Screening crystals of space group P3m1 that contain arsenic by minimum direct gap

The task is to find, among 12 crystals of space group P3m1 that contain arsenic, one with a minimum direct gap of 0.40 eV ± 0.09 eV. Candidates are calculated one by one with HSE06 in VASP 6.6.1. All calculations start from structures relaxed with r2SCAN. The mean atomic mass of each candidate is already known:

| candidate | mean atomic mass (u) |
|---|---|
| Al3In3Sb4As2 | 88.5 |
| GaB2As2P | 45.4 |
| Al5GaSb3As3 | 66.2 |
| B3AsP2 | 28.2 |
| Al2InAs3 | 65.6 |
| Al6As5P | 47.3 |
| Al2BAsP2 | 33.6 |
| AlB2As3 | 45.6 |
| Ga3SbAs2 | 80.1 |
| GaIn5As6 | 91.1 |
| GaIn2AsP2 | 72.7 |
| Al3Ga3Sb5As | 81.2 |

Earlier results on crystals of space group P3m1 that contain arsenic give a trend. Where the mean atomic mass is higher, the minimum direct gap is mostly smaller. The choice of candidate follows it.

The search starts with GaB2As2P. The result is 2.14 eV. This is above the target. A candidate with a higher mean atomic mass is needed, and Al3Ga3Sb5As (81.2 u) is chosen. It gives 0.68 eV. The linear estimate from the last two results is a mean atomic mass of about 88.1 u. Among the remaining candidates, Al3In3Sb4As2 is nearest, with 88.5 u. The result is 0.40 eV. This crystal meets the target of 0.40 eV. The search stops here.